### Adjusting strain along [11-20] under uniaxial stress to obtain a given volume per atom for Ta3Nb2C5 (R-3m)

For Ta3Nb2C5 (R-3m), we seek the strain along [11-20] under uniaxial stress that brings the volume per atom to 11.28 Å³, allowing a deviation of 0.01 Å³. The values come from UPET 0.3.1 calculations with PET-OMat-S. Calculations are available at -1, 0, +1 and +2 % and at no other settings.

Starting at 0 % gives a value of 11.31 Å³. So far the result is too high. It is known that stretching a crystal usually gives it more volume, and this points the search toward −1 %. The value there is 11.26 Å³. Although the results for the neighbouring settings −1 % and 0 % enclose the target of 11.28 Å³, both remain outside the tolerance. The best of them is −1 %, which gives 11.26 Å³. By linear interpolation the target would be reached at about −0.6 %.